Using UPET 0.3.1 with PET-OMat-S+D3(BJ), we look for the biaxial strain in the (001) plane at which the mean nearest-neighbour distance of Sc4GaInN6 (C2/m) comes to 2.12 Å, to within 0.01 Å. At settings other than -4.5, -3, -1.5 and 0 %, no runs can be done.

At -1.5 %, the first run gives 2.18 Å.

It is known that stretching a crystal usually moves its atoms apart. With the current value too high, that points to -4.5 %, and the run there gives 2.12 Å.

This falls within the tolerance, so the search for 2.12 Å ends with two runs.